Finding the strain along [1-100] under uniaxial stress that gives a target uniaxial stress for ScInCu2O4 (P-3m1)

Target: uniaxial stress of ScInCu2O4 (P-3m1) equal to 1.272 GPa within 0.300 GPa, varying strain along [1-100] under uniaxial stress. Method PBE, code VASP. There are no runs outside -2, -1, +1 and +2 %, so intermediate settings cannot be checked.

At −2 % the result is −2.942 GPa. The last value is too low, and more stretching needs more tensile stress. The next setting is therefore +1 %, with a result of 1.436 GPa. That meets the target: +1 % gives 1.436 GPa, after two runs. For exactly 1.272 GPa, interpolation between the runs gives about +0.89 %.